This search looks for the pressure at which the volume per atom of NiCu2Ag3Sn2 (R3m) equals 15.0 Å³, to within 0.1 Å³. All runs are done with PBEsol in VASP. A run can be set up at 0, 4, 8, 12 and 16 GPa, but not at any other setting.

The first run, at 4 GPa, gives 15.4 Å³. So far the result is too high. It is known that pressure lowers the volume per atom. This points to 12 GPa as the next setting, which gives 14.6 Å³. Drawing a straight line through the last two results puts the target near 8.0 GPa. The next run is at 8 GPa, the nearest setting available, and gives 15.0 Å³. That lies within the tolerance around the target of 15.0 Å³. The search stops here.

The table below lists every run described above, in the order in which it was made.

| pressure (GPa) | volume per atom (Å³) |
|---|---|
| 4 | 15.4 |
| 12 | 14.6 |
| 8 | 15.0 |